### Finding the strain along [0001] under uniaxial stress that gives Al3GaS6 (R3) a chosen volume per atom

We want to find the strain along [0001] under uniaxial stress at which Al3GaS6 (R3) has a volume per atom of 17.37 Å³, with a tolerance of 0.01 Å³. To do this, we run PBEsol calculations in GPAW 26.7.0 at several settings. The calculations can only be run at the following settings: 0, +0.75, +1.5 and +2.25 %.

A first run at +1.5 % returns 17.51 Å³. The result so far is too high. Since stretching a crystal usually gives it more volume, the next setting should lie on the side that corrects this, so we ran 0 %, which gave 17.37 Å³. This result meets the target within the tolerance, so we stopped the search at this point.